### Control of density in Si3N4 (Fd-3m) by pressure

We seek the pressure for which the calculated density of Si3N4 (Fd-3m) equals 3.95 g/cm³ within 0.01 g/cm³. All runs use PET-OMat-S in UPET. Only the settings 0, 4, 8 and 16 GPa can be computed.

The first run, at 16 GPa, gives 4.14 g/cm³.

The current value is too high, and pressure raises the density. Accordingly, 8 GPa is chosen next. It gives 4.05 g/cm³.

The last two results, joined by a straight line, meet the target at about -0.9 GPa. At 0 GPa, the available setting closest to this, the result is 3.95 g/cm³.

This agrees with the target of 3.95 g/cm³ to within the tolerance, which ends the search after three runs.